**Selection from crystals of space group Cmmm that contain niobium by mean nearest-neighbour distance**

Calculations with PET-OMAD-S in UPET 0.3.1 were used to find, among 14 crystals of space group Cmmm that contain niobium, one whose mean nearest-neighbour distance is 2.833 Å, within 0.030 Å. One candidate was calculated at a time. The mean atomic mass is already known for every candidate and is listed below:

```
candidate  mean atomic mass (u)
NbSbS4                    57.15
Nb5Ga13                   76.16
NbMo                      94.43
Ta5Nb                    166.28
TiNbIr2O8                 54.43
Nb2CN                     52.96
TaNbW2Se8                106.11
HfNbAl6                   54.16
NbW                      138.37
HfNb7N8                   58.81
TaNb3C4                   63.46
TiNbO4                    34.13
NbAg                     100.39
NbSbTe4                  120.84
```

The candidates were chosen with the help of earlier results for crystals of space group Cmmm that contain niobium, in which a higher mean atomic mass mostly goes together with a larger mean nearest-neighbour distance.

The search was started with Nb5Ga13, which gave 2.643 Å. Too low a result was obtained, and the next candidate, NbAg, was picked for its higher mean atomic mass of 100.39 u. Its result is 2.703 Å. A linear estimate from the last two results places the target at a mean atomic mass of about 152.89 u. The nearest remaining candidate is Ta5Nb, at 166.28 u, which gave 2.832 Å. This lies within the tolerance, and the search was stopped after three runs, with this crystal as the result.